**Selecting one of the crystals of space group Pmn2_1 that contain arsenic by its Debye temperature**

The search covers 16 crystals of space group Pmn2_1 that contain arsenic. The goal is a Debye temperature of 214.57 K, within 10.00 K. Each candidate is calculated in turn with PET-OMat-S in UPET.

Earlier calculations provide the volume per atom of every candidate. The table shows them.

\begin{tabular}{lr}
\hline
candidate & volume per atom (Å³) \\
\hline
GaIn2Sb2As & 31.893 \\
Ga2AsP & 22.290 \\
Al2AsP & 22.146 \\
In2AsP & 28.001 \\
CuAgAs2Te2 & 27.490 \\
AlInAs2 & 26.334 \\
AlNi2As & 13.423 \\
Cr2AsP & 13.349 \\
RuSbAs & 19.459 \\
AlTlAsP & 25.596 \\
RuAsP & 15.908 \\
Ga2In4Sb3As3 & 30.827 \\
Ga2SbAs & 26.781 \\
GaAlAs2 & 23.672 \\
ScAlAsP & 23.049 \\
CuAgAs2S2 & 21.753 \\
\hline
\end{tabular}

Among crystals of space group Pmn2_1 that contain arsenic, those with a larger volume per atom mostly have a lower Debye temperature. Earlier results show this. The search uses it.

First comes Ga2SbAs, with a Debye temperature of 277.46 K. The result is above the target, so a crystal with a larger volume per atom comes next. This is Ga2In4Sb3As3, with 30.827 Å³. Its result is 223.86 K. This crystal is the one sought. No further candidates need checking.